Question: what biaxial strain in the (0001) plane gives Zn2GaCuSe4 (R3m) a mean nearest-neighbour distance of 2.446 Å, within 0.001 Å? Runs at several settings with MACE-MPA-0 in MACE answer it. Possible runs are restricted to the settings -1, 0, +1 and +2 %.

Run 1 is at 0 %. It gives 2.438 Å. The value so far is too low. Since stretching a crystal usually moves its atoms apart, the next setting should lie on the side that corrects this, so the next run uses +1 %. It gives 2.446 Å. That is close enough to the target 2.446 Å, and the search ends after two runs.